This section determines the share of S replaced by O at which the lattice parameter a of Lu2S3 (R-3c) reaches 5.65 Å, within 0.05 Å, using r2SCAN calculations in the unnamed code. Calculations are available only at the settings 0, 16.7, 83.3 and 100 %.

Starting at 16.7 %, the calculation returns 6.56 Å. The value is above the target, but one result cannot show how the setting should change. A second run at 0 % gives 6.72 Å. Reversing the direction of the last step, the next run at 100 % gives 5.63 Å. The run at 100 % gives 5.63 Å, which meets the target of 5.65 Å. The search required three runs.